### Which of the crystals that contain niobium has the wanted bulk modulus

We seek, among 12 crystals that contain niobium, a crystal with a bulk modulus of 95.44 GPa. A deviation of 6.00 GPa is accepted. Each candidate is calculated separately with SevenNet-l3i5, using SevenNet 0.13.0. For each candidate, the volume per atom has already been calculated. We collect these values here.

```
candidate	structure	volume per atom (Å³)
ScNbSiGe	Pmc2_1	17.19
ZrHfTa4Nb6N12	Cm	11.03
TaNb3Ge4Sb2As2	I4mm	18.43
TaNbW2Mo2	Aem2	16.74
YNbO4	Imm2	22.63
NbIr2MoSi2	Pmc2_1	14.81
SrCaNb2O6	Imm2	13.19
Nb4BPO2	P-3m1	12.37
Hf2TiNbO8	P2/m	12.13
HfNbC2	P-6m2	11.95
HfTiNb2C4	C2/m	11.42
NbWMo2Si4Ge4	P1	14.73
```

Earlier results for crystals that contain niobium show a pattern. Those with a larger volume per atom mostly have a lower bulk modulus. This guides the choice of candidates. We begin with TaNb3Ge4Sb2As2. The result is 152.44 GPa. Too high. We move to a larger volume per atom and select YNbO4, with 22.63 Å³. There the value is 94.66 GPa. With this result the target is met. The search ends here.